At which strain along [100] under uniaxial stress does the band gap of BeO (P4_2/mnm) reach 7.317 eV, within 0.010 eV? You answer this with LDA calculations in VASP 6.6.1. For this task, you pick your runs from 0, +1.5, +3 and +4.5 % and from nothing else.

Run one uses 0 % and returns 7.370 eV.

The first value is too high, and the setting behind it already lies at the edge of the range. The remaining candidates all lie on one side, and +3 % comes next. It yields 7.264 eV.

A linear estimate from the last two runs points to about +1.5 %. You take the closest setting, +1.5 %, and get 7.318 eV.

With this result the search is complete.